This section seeks the biaxial strain in the (001) plane at which Ti3Zn (Pmm2) attains a volume per atom of 16.657 Å³, to within 0.030 Å³, using PBE as implemented in VASP. Calculations are available only at -1.5, -0.75, 0, +0.75 and +1.5 %, so the answer can be given only in terms of these settings.

The search begins at 0 %, where the calculation yields 16.495 Å³.
It is established that stretching a crystal usually gives it more volume. As the value found up to this point is too low, the search continued at +0.75 %, where the calculation gave 16.642 Å³.
This falls within the tolerance around the target of 16.657 Å³, so the search closes after two runs.